Which of 10 crystals that contain niobium has a minimum direct gap of 3.35 eV, within 0.10 eV? You calculate the minimum direct gap for one candidate at a time with r2SCAN+D3(BJ)-ATM in the unnamed code. Earlier calculations give the mean nearest-neighbour distance for every candidate. We collect these values in the following table.

```
candidate,mean nearest-neighbour distance (Å)
K3Ta2NbO9 (P4/mmm),2.1569
Sc2TaNbO8 (Cmmm),1.9914
K2TaNbO6 (P4/mmm),2.1570
Ba2NbAlO6 (P4/mmm),2.1308
LaNbO4 (I4_1/a),1.9716
LuNbO4 (P-4m2),2.0633
K2TaNbO6 (Fm-3m),2.1575
Na3LiNb4O12 (C2),1.9688
K2TaNbO6 (Pm),2.0971
LiNbO2 (P6_3/mmc),2.1088
```

Earlier results for crystals that contain niobium show that a larger mean nearest-neighbour distance mostly goes with a smaller minimum direct gap. We use this to choose the next candidate.

For K2TaNbO6 (Fm-3m), the first candidate, you obtain 2.26 eV.

To raise the value, you take LuNbO4, with a smaller mean nearest-neighbour distance (2.0633 Å), and obtain 2.36 eV.

That is too low, so the next candidate has a smaller mean nearest-neighbour distance: LaNbO4, with 1.9716 Å. It gives 4.77 eV.

From a linear estimate, the target sits at a mean nearest-neighbour distance of about 2.0256 Å. Sc2TaNbO8, with 1.9914 Å, is the nearest candidate left and gives 2.78 eV.

After four runs, the search stops. The results and the search rule put the mean nearest-neighbour distance of the wanted crystal between 1.9716 Å and 1.9914 Å. No untried candidate falls in this window, so the search returns no crystal. Of all results, Sc2TaNbO8 comes closest, with 2.78 eV.